Shortest interatomic distance of GaP (zinc blende) as a function of pressure

For GaP (zinc blende), the pressure is sought at which the shortest interatomic distance equals 2.365 Å to within 0.003 Å. The runs are done with PBE in the unnamed code. The available settings are limited to -2, -1, 0, 2.1, 3 and 30 GPa.

At 30 GPa, the first result is 2.206 Å.
It is known that pressure usually brings the atoms closer together. The value so far being too low, 0 GPa was chosen next and gave 2.384 Å.
A straight line through the last two runs reaches the target at about 3.20 GPa. The nearest available setting, 3 GPa, gives 2.356 Å.
A linear estimate points to roughly 2.04 GPa, so the next run is at the nearest setting, 2.1 GPa. It gives 2.364 Å.
The value is close enough to the target, so no further run is needed. The search took four runs.

The complete sequence of runs is given in the following table.

```
pressure (GPa)  shortest distance (Å)
30                              2.206
0                               2.384
3                               2.356
2.1                             2.364
```